The aim is to find the strain along [1-100] under uniaxial stress at which the density of Ni4Bi3Sb (P-6m2) reaches 10.811 g/cm³, within 0.010 g/cm³. Calculations with PET-MAD-S 1.6 in UPET 0.3.1 answer this. The search is restricted to -3, -1.5, 0, +1.5 and +3 %, since runs are possible at these settings alone.

The search begins at 0 %, which gives 10.873 g/cm³. It is known that stretching a crystal usually lowers its density. With the current value too high, this fixes the side on which the next setting lies. The run at +1.5 % gave 10.811 g/cm³. With this result, the target of 10.811 g/cm³ is met within the tolerance. The search is complete.